This section looks for one among 12 crystals of space group P3m1 that contain carbon with a density of 4.3 g/cm³, within 0.2 g/cm³. Candidates are calculated one at a time with PBEsol in Quantum ESPRESSO. The table below lists the mean atomic mass of each candidate. These values are already known.

| candidate | mean atomic mass (u) |
|---|---|
| V3Ga2WC2 | 62.52 |
| Si4SnC5 | 29.11 |
| V3Al2WC2 | 51.83 |
| TiNb4CN4 | 48.75 |
| MoSiC2 | 37.01 |
| TiTaC | 80.28 |
| SrHg2CO | 103.36 |
| VWMoC | 85.69 |
| Nb2VCN2 | 46.13 |
| TiWSi2C4 | 41.99 |
| Nb3VCN3 | 47.96 |
| NbWCO | 76.19 |

Earlier work on crystals of space group P3m1 that contain carbon gives a rule. A higher mean atomic mass mostly means a higher density. The search follows this rule. The first candidate is TiWSi2C4. Its density comes out as 6.0 g/cm³. This is too high. So the next candidate should have a lower mean atomic mass. It is Si4SnC5, with a mean atomic mass of 29.11 u. It gives 4.2 g/cm³. That matches the target. No further crystal needs to be checked.